For BaO (NiAs type), find the pressure that gives a lattice parameter a of 3.631 Å, to within 0.010 Å. You compute each setting with LDA in VASP 6.6.1. Only the settings 0, 4, 8, 12 and 16 GPa are available for runs.

A first calculation at 0 GPa gives 3.705 Å. The current value is too high. From physics we know that pressure usually shortens the lattice parameters, so 4 GPa is the sensible next choice. It yields 3.648 Å. The result approaches the target without reaching it, so 12 GPa comes next and gives 3.559 Å. Since the results at 4 GPa and 12 GPa bracket the target, you try 8 GPa, which lies between them, and get 3.600 Å. None of the available settings works. The results for 4 GPa and 8 GPa enclose the target of 3.631 Å, and both lie outside the tolerance. Of the two, 4 GPa comes closest with 3.648 Å. A linear estimate places the target at about 5.4 GPa.